At which biaxial strain in the (001) plane does the mean nearest-neighbour distance of SiGe7 (C2/m) come to 2.4331 Å, within 0.0009 Å? Calculations with PBEsol in GPAW 26.7.0 answer this. Runs are available only at the following settings: -0.5, 0, +0.5 and +1 %.

At −0.5 %, the starting point, the result is 2.4195 Å.
The value so far is too low. Since stretching a crystal usually moves its atoms apart, the next setting to try is +0.5 %, and it gives 2.4327 Å.
The result lies within the tolerance, and the search is finished.